The aim is to determine the pressure at which the lattice parameter a of Ge6Te3Se2S (C2/m) reaches 6.89 Å to within 0.01 Å. The question is addressed through calculations with PET-OMat-S in UPET. Runs were possible at 0, 1.5, 3 and 6 GPa only, and the discussion below is confined to these settings.

A first run is made at 1.5 GPa, yielding 7.04 Å. At 3 GPa, the calculation gives 6.98 Å. This setting was selected because the preceding value was too high and because pressure usually shortens the lattice parameters. The straight line defined by the last two results crosses the target at roughly 5.3 GPa. The run at 6 GPa, the nearest setting, gives 6.89 Å. The result agrees with the target of 6.89 Å to within the tolerance, so no further runs are required.